The biaxial strain in the (010) plane is sought at which LuYTa2O8 (P2) has an in-plane stress of 7.1 GPa within 0.8 GPa. Each run is a PBEsol calculation in VASP. The accessible settings are limited to -2.4, -1.2, +1.2 and +2.4 %.

First run: -1.2 %, with -4.5 GPa. So far the value is too low, and more stretching needs more tensile stress. This points to +1.2 %, which gives 4.0 GPa. A straight line through the last two runs reaches the target at about +2.1 %. The nearest available setting, +2.4 %, gives 7.5 GPa. This meets the target within the tolerance, and no further runs are needed.